## Biaxial strain in the (001) plane and the mean nearest-neighbour distance of Si2Ge3Sn (Imm2)

The target is a mean nearest-neighbour distance of 2.4748 Å for Si2Ge3Sn (Imm2), within 0.0020 Å. To find the biaxial strain in the (001) plane that gives it, runs with PBE in GPAW were made. At present, runs can be set up at -2.4, -1.2, 0, +1.2 and +2.4 % only.

The first run, at 0 %, gives 2.4629 Å. It is known that stretching a crystal usually moves its atoms apart. As the current value is too low, the next setting is +2.4 %, and it gives 2.4868 Å. The last two runs, joined by a straight line, point to about +1.2 %. Taking the nearest setting, +1.2 %, gives 2.4747 Å. The target of 2.4748 Å is met within the tolerance, and no further runs are needed.